Using ABINIT with G0W0@PBE, a series of runs is made to locate the biaxial strain in the (10-10) plane at which the minimum direct gap of LiBr (NiAs type) matches 7.014 eV to within 0.010 eV. Prior to these calculations, all structures had been relaxed using PBE. Only the settings -3, -2, -1 and 0 % are available for these runs.

The search begins at 0 %, where the value is 6.994 eV. The first run was made at one end of the range of settings, and its value came out too low. Only settings on one side of it therefore remain, so -1 % was run next, giving 7.050 eV. Linear interpolation between the results for -1 % and 0 % reaches the target of 7.014 eV at about -0.4 %, which is not an available setting. Neither neighbour lies within tolerance, and the nearer result is that of 0 %, at 6.994 eV.